The aim is to identify the pressure for which GeC (wurtzite) exhibits a lattice parameter a of 3.192 Å within 0.001 Å. The calculations employ r2SCAN+D3(BJ) as implemented in GPAW. The available runs are restricted to settings of 0, 1.5, 3 and 4.5 GPa.

The first run, at 0 GPa, gives 3.215 Å. The value obtained so far is too high. Since pressure usually shortens the lattice parameters, the next run used 1.5 GPa, which gave 3.207 Å. A linear estimate based on the last two runs places the target near 4.3 GPa. The closest available setting is 4.5 GPa, which yields 3.192 Å. With 3.192 Å at 4.5 GPa, the target of 3.192 Å is reached after three runs.